Suppose we want the transverse strain of SnGeSiC (Pmn2_1) to be -1.0 %, within 0.1 %. At which strain along [100] under uniaxial stress does this happen? We find out through calculations with PBEsol, run in GPAW 26.7.0. Only -3, -1.5, +1.5 and +3 % are available as settings for the runs, and any answer must be chosen from among them.

To get started, we calculate at -1.5 % and obtain 0.2 %.

Because the current value is too high, we need to push it the other way. Here a basic physical fact helps: a crystal that is stretched in one direction usually shrinks across it. Following it, we choose +3 % and obtain -1.0 %. That result is close enough to the target, -1.0 %, and the search ends after two runs.